# Selection by bulk modulus within a set of crystals that contain cadmium

We look for a crystal among 12 crystals that contain cadmium whose bulk modulus is 36.0 GPa, to within 1.0 GPa. Each candidate is calculated in turn, using PBE in VASP. The volume per atom of each candidate is known from earlier calculations. The values are listed below.

<table>
<tr><th>candidate</th><th>volume per atom (Å³)</th></tr>
<tr><td>Cd2SnO4 (Pbam)</td><td>13.3</td></tr>
<tr><td>CdZnS2 (I-42d)</td><td>22.9</td></tr>
<tr><td>Zn2Cd2SeS3 (Pm)</td><td>23.9</td></tr>
<tr><td>Mg3Zn2CdTe6 (P3m1)</td><td>33.1</td></tr>
<tr><td>RbCdCl3 (cubic perovskite)</td><td>29.5</td></tr>
<tr><td>Li2CdPb (Heusler)</td><td>20.2</td></tr>
<tr><td>Cd4HgS5 (I-4m2)</td><td>26.3</td></tr>
<tr><td>Mg3Cd3Se5S (P3m1)</td><td>27.7</td></tr>
<tr><td>CaCd2As2 (P-3m1)</td><td>24.8</td></tr>
<tr><td>ZnCdHg2Te4 (Pmm2)</td><td>34.8</td></tr>
<tr><td>Mg2CdPCl3 (P4/mmm)</td><td>21.9</td></tr>
<tr><td>CdHgTeS (Pmm2)</td><td>31.2</td></tr>
</table>

Within crystals that contain cadmium, the volumes per atom and bulk moduli from earlier results mostly move in opposite directions. A larger volume per atom thus points to a lower bulk modulus. This guides which candidate is tried next.

First, Cd2SnO4 is calculated. The result is 132.1 GPa. The result exceeds the target. So we choose ZnCdHg2Te4, whose volume per atom is larger at 34.8 Å³. Its result is 36.2 GPa. The tolerance is met by this crystal. The search took two runs in total.